To find the strain along [100] under uniaxial stress that brings the uniaxial stress of TaVC2 (I4_1/amd) to 9.407 GPa (tolerance 1.000 GPa), we ran a series of PET-OMat-S calculations in UPET. Only the settings -2, -1, +1 and +2 % are accessible in the present set of runs.

A first calculation at +1 % results in 5.115 GPa. At this stage the result was too low. It is known that more stretching needs more tensile stress, so +2 % was chosen next, giving 9.721 GPa. No further settings were tried, as this value falls within the tolerance. The search thus required two runs. By interpolation between the calculated points, 9.407 GPa is attained at about +1.93 %.